Using VASP with r2SCAN+D4, I searched for the strain along [1-100] under uniaxial stress at which the uniaxial stress of SiTe2 (CdI2 type) comes to -1.0 GPa, within 0.1 GPa. The runs are limited to the following settings: -2.4, -1.2, +1.2 and +2.4 %.

Starting at +1.2 % gives 0.6 GPa.

More stretching needs more tensile stress. Given that the value is too high, -2.4 % is the sensible next setting, and it gives -1.0 GPa.

That is within the tolerance, so the search stops here.